Which of 15 crystals that contain molybdenum gives a formation energy of -0.5464 eV/atom? We accept results within 0.0300 eV/atom. Calculations use MACE-MPA-0 in MACE 0.3.16, one candidate at a time.

The table below shows the volume per atom for each candidate. These values come from earlier calculations.

```
candidate         volume per atom (Å³)
TiMo5 (P4/mmm)                    15.8
FeMoP2 (P-3m1)                    12.8
TiMoC (I-4m2)                     13.0
TiNb2Mo5 (Cm)                     16.3
WMoSi3Ge (P4mm)                   14.0
Zr2MoN3 (Immm)                    11.6
Ta2MoN3 (P-6)                     11.0
Hf2Mo2CN3 (P3m1)                  11.3
MoSiGe (Cmmm)                     14.6
HfMo2N3 (P-3m1)                   10.8
CoMo3B3 (Cmcm)                    10.3
Mo3Sb2 (R-3m)                     19.2
NbNi6Mo (P-6m2)                   12.2
Ti2WMoC2 (P3m1)                   12.4
Co3Pt3Mo2 (Pmmm)                  13.8
```

Among crystals that contain molybdenum, a larger volume per atom mostly goes with a higher formation energy. This comes from earlier results. It helps us pick the next candidate. The search begins with MoSiGe, which gives -0.2972 eV/atom. Above target. The next choice is FeMoP2, with a smaller volume per atom of 12.8 Å³. Its result is -0.5296 eV/atom. The result is close enough to the target. So this crystal is the one we wanted.